## Using biaxial strain in the (0001) plane to adjust the strain normal to the plane of MgCo6Si4Ge2 (P3m1)

The question is this. At which biaxial strain in the (0001) plane does the strain normal to the plane of MgCo6Si4Ge2 (P3m1) reach -0.505 %, within 0.100 %? We answer it with calculations using SevenNet-l3i5 in SevenNet 0.13.0. Not every setting can be computed. The runs are limited to -2, -1, +1 and +2 %.

At -1 %, the starting point, the value comes out as 0.491 %. Here the result is too high. Since a crystal that is stretched in a plane usually gets thinner across it, we can tell where to look rather than guess. The next run uses +2 %, and it yields -0.968 %. The last two runs define a straight line. It meets the target at about +1.0 %, so we take the nearest setting, +1 %. The result is -0.486 %. This meets the target of -0.505 % within the tolerance. The search took three runs.

The following table sums up the runs. They are listed in the same order as they were performed.

<table>
<tr><th>strain (%)</th><th>normal strain (%)</th></tr>
<tr><td>-1</td><td>0.491</td></tr>
<tr><td>2</td><td>-0.968</td></tr>
<tr><td>1</td><td>-0.486</td></tr>
</table>